Among 10 crystals that contain yttrium, the workflow searches for one with an effective electron mass of 0.7 mₑ within 0.1 mₑ. The effective electron mass is obtained from PBE calculations in Quantum ESPRESSO 7.5, one candidate at a time. The calculations start from structures that were relaxed earlier with PBEsol.

Earlier calculations provide the band gap for every candidate, as shown in the following table.

| candidate | structure | band gap (eV) |
|---|---|---|
| YF3 | ReO3 type | 7.314 |
| YScAl2O6 | I-42m | 3.073 |
| La2YScO6 | P2_1/c | 4.271 |
| YScN2 | P3m1 | 1.254 |
| YScP2O8 | I-4m2 | 4.366 |
| LuYAl2O6 | R32 | 5.420 |
| YAlGaInO6 | R3 | 2.888 |
| LaYO3 | P2_1/m | 4.049 |
| YGaN2 | R-3m | 1.543 |
| Y5InN6 | C2/m | 0.646 |

Earlier results for crystals that contain yttrium show that those with a larger band gap mostly have a larger effective electron mass. The next candidate is chosen with this in mind. The first candidate is YScP2O8, with a calculated effective electron mass of 3.2 mₑ. To bring the value down, the next candidate should have a smaller band gap. The choice is Y5InN6, at 0.646 eV, which gives 0.3 mₑ. From the last two points, a straight line predicts a band gap of roughly 1.159 eV. The nearest remaining crystal is YScN2, with 1.254 eV. It yields 0.7 mₑ. That meets the target of 0.7 mₑ within the tolerance, and the search stops after three runs.